### Finding the biaxial strain in the (0001) plane at which InHg (R-3m) reaches a wanted mean nearest-neighbour distance

This search targets a mean nearest-neighbour distance of 3.123 Å (within 0.001 Å) for InHg (R-3m), varying the biaxial strain in the (0001) plane. All runs use PBE in CP2K 2026.2. Runs can be performed at 0, +1, +2 and +3 %, but not at any intermediate setting.

A first run at 0 % gives 3.133 Å.
A value that is too high at an end setting leaves only one direction open. Moving that way, we try +1 % next and find 3.130 Å.
Fitting a straight line to the last two runs gives about +3.3 %. Running at +3 %, the nearest setting, yields 3.121 Å.
The target lies between the results at +1 % and +3 %, so we try +2 % in between, which gives 3.127 Å.
We close the search with +3 % as the best setting, at 3.121 Å, though it is outside the tolerance. The target of 3.123 Å lies between the results for the neighbours +2 % and +3 %, and a straight line between them meets it at about +2.7 %.